Finding the strain along [0001] under uniaxial stress that gives Sn3N4 (P6_3/m) the wanted uniaxial stress

The question here is what strain along [0001] under uniaxial stress brings the uniaxial stress of Sn3N4 (P6_3/m) to 1.41 GPa, to within 0.30 GPa. Calculations with PBE in the unnamed plane-wave code answer it. The runs are limited to the following settings: -1.5, -0.75, +0.75 and +1.5 %.

At -1.5 % the result is -3.17 GPa. More stretching needs more tensile stress. Given that the value is too low, -0.75 % is the sensible next setting, and it gives -1.54 GPa. A straight line through the last two runs reaches the target at about +0.61 %. The nearest available setting is +0.75 %, which gives 1.55 GPa. Close enough to the target of 1.41 GPa. Done after three runs.

A summary of each run follows, listed in the order it was done.

```
strain (%)  uniaxial stress (GPa)
-1.5                        -3.17
-0.75                       -1.54
0.75                         1.55
```